**Adjustment of pressure to reach the required Drude plasma energy of VNi3 (I4/mmm)**

The objective was a Drude plasma energy of 3.85 eV (tolerance 0.01 eV) for VNi3 (I4/mmm), adjusted through the pressure. Runs were done in VASP 6.6.1 with PBE. The available runs covered 0, 4, 8 and 16 GPa, and nothing in between or beyond.

Run one was done at 0 GPa and gave 3.74 eV.

The initial setting was at one end of the range, and the result was too low. All remaining candidates lay on one side of it. The next run used 8 GPa and gave 3.85 eV. That value lay within the tolerance, and the search was closed.